## TiGeO4 (I-4m2): setting the density by biaxial strain in the (001) plane

Target: a density of 4.58 g/cm³ ± 0.01 g/cm³ for TiGeO4 (I-4m2), by adjusting the biaxial strain in the (001) plane. Calculations: rev-vdW-DF2, CP2K. Only the settings -2.4, -1.2, 0, +1.2 and +2.4 % are available for runs.

Starting at -1.2 %, the result is 4.54 g/cm³.

The value so far is too low. Since stretching a crystal usually lowers its density, the next setting is -2.4 %, which gives 4.58 g/cm³. With this result inside the tolerance, the search is complete.